In this example, the question is which of 11 crystals that contain aluminium has a band gap of 1.28 eV, within 0.20 eV. We calculate the band gap for one candidate at a time, using mBJ in VASP. Before these calculations, the crystal structures had been relaxed with PBE.

The mean atomic mass of each candidate is already known, as listed in the table below.

<table>
<tr><th>candidate</th><th>mean atomic mass (u)</th></tr>
<tr><td>TiAl2PbO6 (P4/mmm)</td><td>40.50</td></tr>
<tr><td>LuScAl2O6 (P2_1/c)</td><td>36.99</td></tr>
<tr><td>SrZrAl2O6 (I-42m)</td><td>32.88</td></tr>
<tr><td>ScAlN2 (Cm)</td><td>24.99</td></tr>
<tr><td>LaMgAlO4 (I4mm)</td><td>36.31</td></tr>
<tr><td>YAlO3 (R-3c)</td><td>32.78</td></tr>
<tr><td>Al2Ga2AsP3 (Amm2)</td><td>45.16</td></tr>
<tr><td>AlInCdO4 (R3m)</td><td>45.46</td></tr>
<tr><td>VAlAg4O6 (F222)</td><td>50.45</td></tr>
<tr><td>AlGaBi2 (P-4m2)</td><td>128.67</td></tr>
<tr><td>Al3GaSe6 (R3)</td><td>62.45</td></tr>
</table>

Here a trend helps: among crystals that contain aluminium, a higher mean atomic mass mostly goes with a smaller band gap, according to earlier results. This guides which candidate to try next. First on the list is ScAlN2, which gives a band gap of 3.86 eV. The value lies above the target. A crystal with a higher mean atomic mass is therefore next: Al3GaSe6, whose mean atomic mass is 62.45 u. It gives 1.28 eV. This crystal matches the target, which ends the search after two runs.